# Screening crystals that contain potassium for a target minimum direct gap

Target: a minimum direct gap of 3.04 eV, within 0.20 eV, among 13 crystals that contain potassium. Each candidate is calculated separately with TPSS in VASP 6.6.1. From earlier calculations, the volume per atom of each candidate is already known:

| candidate | structure | volume per atom (Å³) |
|---|---|---|
| K2Mg2SbP | P4mm | 29.0 |
| KBiS2 | R-3m | 27.7 |
| KSbS2 | R-3m | 26.5 |
| K2PtC2 | P-3m1 | 24.6 |
| Rb2KAlF6 | Fm-3m | 17.1 |
| KLaSn2O6 | P4/mmm | 13.6 |
| K2PtCl6 | Fm-3m | 28.5 |
| KHgF3 | cubic perovskite | 19.3 |
| KCdF3 | cubic perovskite | 17.6 |
| K2PtI6 | Fm-3m | 41.4 |
| KPbF3 | cubic perovskite | 22.5 |
| K2PtBr6 | Fm-3m | 33.2 |
| KYO2 | R-3m | 16.3 |

Among crystals that contain potassium, a larger volume per atom has mostly gone with a smaller minimum direct gap in earlier results, so the search uses that as a guide.

The first run is for KCdF3: 4.91 eV.

That's too high, so next is a crystal with a larger volume per atom: KSbS2, at 26.5 Å³. It gives 1.49 eV.

A straight line through the last two results puts the target at a volume per atom of about 22.5 Å³. Among the remaining candidates, KPbF3 comes nearest, at 22.5 Å³. It gives 3.23 eV.

That is the one. Finished after three runs.